Using PBE+D3(BJ) in CP2K, we look for the strain along [111] under uniaxial stress that brings the minimum optical phonon frequency of InP (zinc blende) to 292.16 cm⁻¹, with a tolerance of 0.50 cm⁻¹. The available settings are limited to -2, -1, +1 and +2 %.

At +1 %, the first calculation yields 295.75 cm⁻¹. That is too high, and a single run doesn't tell us which way to go, so a second run is made at -2 %. It gives 301.99 cm⁻¹. From a straight line through the previous two runs, the estimate is about +2.7 %. The next run is at +2 %, as near to it as we can get, giving 291.98 cm⁻¹. The result is close enough to the target, so we are done after three runs.

For reference, here are all of these runs again, in the order they were carried out.

| strain (%) | min. optical phonon at Γ (cm⁻¹) |
|---|---|
| 1 | 295.75 |
| -2 | 301.99 |
| 2 | 291.98 |